Which of these 12 films that contain sodium has a surface energy of 0.878 J/m², within 0.060 J/m²? We'll check them one by one, using PBEsol in the unnamed code.

Here is what earlier calculations give for the mean nearest-neighbour distance of each candidate.

```
candidate,crystal structure,film,mean nearest-neighbour distance (Å)
Na3Bi(110),Fm-3m,8.1 Å,3.1654
NaLiGa8(010),C2/m,8.4 Å,2.6340
BaNaP(10-10),P-62m,20.4 Å,3.0381
K2NaAlF6(110),Fm-3m,8.6 Å,2.0240
Na3Ag2Cl5(010),Immm,11.0 Å,2.7097
NaCoO2(11-20),R-3m,10.1 Å,1.9801
NaNbO3(11-20),R3c,8.2 Å,1.9435
NaAlO2(11-20),R-3m,4.3 Å,1.9472
NaLiCl2(11-20),R-3m,9.4 Å,2.5066
Na2Ag3Cl5(010),C2/m,5.9 Å,2.5683
Na2Be2O3(001),P2_1/c,7.4 Å,1.7754
NaAuPb(110),Fmmm,9.8 Å,2.8841
```

Here is a useful trend. Among films that contain sodium, when the mean nearest-neighbour distance is larger, the surface energy is mostly lower. Earlier results show this. We follow it.

For Na3Ag2Cl5(010), the surface energy is 0.167 J/m². That's our starting point. That's below the target. We go for a smaller mean nearest-neighbour distance: K2NaAlF6(110), with 2.0240 Å. Result: 0.510 J/m². Below target. Next is Na2Be2O3(001), whose mean nearest-neighbour distance is smaller, at 1.7754 Å. We get 0.843 J/m². That is within the tolerance of the target. So we have found it, after three runs.